**Reaching a chosen minimum direct gap in BN (P6_3/mmc) by adjusting the biaxial strain in the (0001) plane**

We determine the biaxial strain in the (0001) plane at which the minimum direct gap of BN (P6_3/mmc) reaches 3.61 eV within 0.02 eV, using rev-vdW-DF2 calculations in Quantum ESPRESSO. We considered exclusively the values -1, 0, +1 and +2 %.

Starting from +1 %, the result is 3.48 eV. The value falls short of the target. Since a single run gives no direction, we try +2 % next, obtaining 3.40 eV. Next comes -1 %, the setting closest to the linear estimate of about -0.6 %. It gives 3.64 eV. The results at -1 % and +1 % bracket the target. At 0 %, between them, the value is 3.56 eV. Between the adjacent settings -1 % and 0 %, the results enclose the target of 3.61 eV. Neither lies within the tolerance, however. The best available setting is -1 %, giving 3.64 eV. A linear estimate puts the target at roughly -0.6 %.